At which shear strain between [1-100] and [0001] does the minimum direct gap of GaN (wurtzite) come to 3.227 eV, within 0.010 eV? Calculations with GLLB-SC, carried out in GPAW, are used to answer this. The geometries used here come from a relaxation carried out beforehand with PBEsol. Runs are possible at 0, +1.8, +3.6 and +5.4 %, and at no intermediate or other setting.

The initial calculation at +1.8 % yields 3.175 eV. This value is too low. Since a single run does not show in which direction to move, a second run is made at 0 %. It gives 3.226 eV. This lies within the tolerance of the target value, and no further runs are needed.